The aim of this search is to find the strain along [100] under uniaxial stress at which the volume per atom of Cd2SeS (P-4m2) reaches 28.00 Å³, within 0.02 Å³. The question is answered with PBE calculations in VASP 6.6.1. It should be kept in mind that the runs are restricted to the settings -2, -1, 0, +1 and +2 %.

At -2 %, the first run gives a value of 27.72 Å³. So far the value is too low. Since stretching a crystal usually gives it more volume, the next setting should lie on the side that corrects this, and -1 % was chosen. It gave 27.81 Å³. A straight line through the last two results reaches the target at about +1.1 %. The nearest available setting is +1 %, which gives 27.99 Å³. This is close enough to the target to end the search, which took three runs in total.